# Matching a desired maximum zone-centre phonon frequency without LO shift across crystals that contain nitrogen

The aim was to identify, among 12 crystals that contain nitrogen, a crystal whose maximum zone-centre phonon frequency without LO shift is 679 cm⁻¹ to within 20 cm⁻¹, with each candidate calculated in turn by PET-OMat-S in UPET 0.3.1.

From earlier calculations, the mean nearest-neighbour distance is available for all candidates. These values are listed below.

```
candidate	mean nearest-neighbour distance (Å)
YSc2Ga2N5 (R3m)	2.2336
ZrHfSi4N6 (P3m1)	1.9811
Sr2Tl2PN (Pmmm)	2.6335
ZnCd3N (Pm-3m)	2.5111
ZrTaNb4N6 (C2/m)	2.2105
Y2Sc2BN5 (R3m)	2.2335
HfTaN (Pm)	2.1891
In2SeN (R-3m)	2.5719
ZrTlCuN2 (P-4m2)	2.2916
TaN (WC type)	2.2377
ScAl2In3N6 (P31m)	1.9998
Ge3Sn3N8 (R3)	1.9070
```

The choice among the candidates is guided by earlier results for crystals that contain nitrogen, in which a larger mean nearest-neighbour distance mostly came with a lower maximum zone-centre phonon frequency without LO shift.

1. The first candidate is TaN, with a calculated maximum zone-centre phonon frequency without LO shift of 529 cm⁻¹.
2. The value lies below the target, and the next candidate, ZrHfSi4N6, has a smaller mean nearest-neighbour distance of 1.9811 Å. It yields 857 cm⁻¹.
3. On a linear estimate from the two most recent results, the target corresponds to a mean nearest-neighbour distance near 2.1204 Å. The closest remaining candidate is HfTaN, at 2.1891 Å. Its result is 565 cm⁻¹.
4. Being too low, this led us to a candidate with a smaller mean nearest-neighbour distance, namely ScAl2In3N6 (1.9998 Å), for which the calculation gives 670 cm⁻¹.

As this value agrees with 679 cm⁻¹ within the tolerance, this is the crystal sought, and the search ends here.